Target transverse speed of sound in crystals that contain zirconium

Target: a transverse speed of sound of 2.243 km/s, within 0.060 km/s. Candidates: 9 crystals that contain zirconium. Method: CHGNet 0.3.0 in the chgnet package, one candidate at a time. Earlier calculations give the volume per atom of every candidate. The values are listed below.

| candidate | structure | volume per atom (Å³) |
|---|---|---|
| ZrHfMo2O8 | C222 | 14.12 |
| Ba2ZrO4 | I4/mmm | 17.57 |
| ZrWSi2O8 | Pm | 10.30 |
| ZrHfNbMoO8 | P2 | 14.21 |
| ZrZn | CsCl type | 18.57 |
| ZrV | CsCl type | 18.42 |
| ZrGeO4 | Pmn2_1 | 11.50 |
| ZrHfGeO6 | P3m1 | 10.60 |
| ZrHfGe2O8 | C222 | 12.78 |

The choice follows a trend seen in earlier results for crystals that contain zirconium. When the volume per atom is larger, the transverse speed of sound is mostly lower. The first candidate is ZrHfGeO6. Its transverse speed of sound comes out as 2.957 km/s. The result is above the target. Next is ZrHfMo2O8, whose volume per atom is larger, at 14.12 Å³. It gives 2.213 km/s. The search is complete. This is the crystal it was looking for.